The question: at which pressure does the density of Cs2AgBiBr6 (Fm-3m) reach 5.824 g/cm³, within 0.040 g/cm³? We answer it with PBEsol calculations in GPAW. The available settings are 0, 1.5, 3 and 6 GPa. No other values can be run.

We start at 0 GPa. The result is 5.027 g/cm³. The current result is too low. We know that pressure raises the density. So we move to 3 GPa. The result there is 5.489 g/cm³.

The last two runs define a straight line. It meets the target at roughly 5.2 GPa. At 6 GPa, the nearest setting, we get 5.835 g/cm³. Close enough. The search stops after three runs.